**Finding a crystal of the desired minimum direct gap among crystals of space group Pnma**

Among 10 crystals of space group Pnma, one was sought whose minimum direct gap came to 0.4 eV, to within 0.1 eV. The candidates were calculated one by one with PBE+D3(BJ), using SIESTA.

The values of the mean atomic mass, known in advance for each candidate, are collected below.

```
candidate,mean atomic mass (u)
CaH2,14.0
Sb2Se3,96.1
Sb2Te3,125.3
Bi2S3,102.8
Bi2Se3,131.0
CdSnO3,55.8
Sb2S3,67.9
Bi2Te3,160.2
CaF2,26.0
SbSI,93.6
```

Earlier results for crystals of space group Pnma had shown that those with a higher mean atomic mass mostly had a smaller minimum direct gap, and this guided the choice. For Bi2S3, the first candidate, the minimum direct gap was 1.2 eV. Too high a value led to Sb2Te3, whose mean atomic mass of 125.3 u was higher. The calculation gave 0.4 eV. This crystal was therefore the one sought, and the search ended after two runs.